Of 10 crystals that contain nickel, which reaches a density of states near the Fermi level of 0.768 states/eV per atom, within 0.040 states/eV per atom? Calculations with PBE in SIESTA 5.4.2 answer this, one candidate at a time.

Values of the mean nearest-neighbour distance, taken from earlier calculations, are listed for all candidates.

```
candidate           mean nearest-neighbour distance (Å)
NiSb (NiAs type)                                 2.6079
Ni2SbAs (P-6m2)                                  2.4990
MnFeNi5Pd (P4/mmm)                               2.5382
Ta3Ni (Cu3Au type)                               2.8584
Ga2NiPt (P4/mmm)                                 2.6048
AlNiPtAs (Pmn2_1)                                2.4710
NiSb2 (Pnnm)                                     2.5694
NiAu (C2/m)                                      2.5598
NiPtRu2 (P2/m)                                   2.6680
CoNi3Si4 (R3)                                    2.3581
```

The choice is guided by earlier results for crystals that contain nickel: a larger mean nearest-neighbour distance usually comes with a higher density of states near the Fermi level.

The first candidate is Ga2NiPt, with a density of states near the Fermi level of 0.464 states/eV per atom. The value lies below the target, so NiSb is chosen for its larger mean nearest-neighbour distance, 2.6079 Å. It yields 0.588 states/eV per atom. The value falls short of the target, so the next candidate has a larger mean nearest-neighbour distance. NiPtRu2, at 2.6680 Å, gives 1.568 states/eV per atom. The search found no match. By the results and the search rule, the wanted crystal should have a mean nearest-neighbour distance from 2.6079 Å to 2.6680 Å, and no untried candidate lies in that range. The closest result was 0.588 states/eV per atom, for NiSb.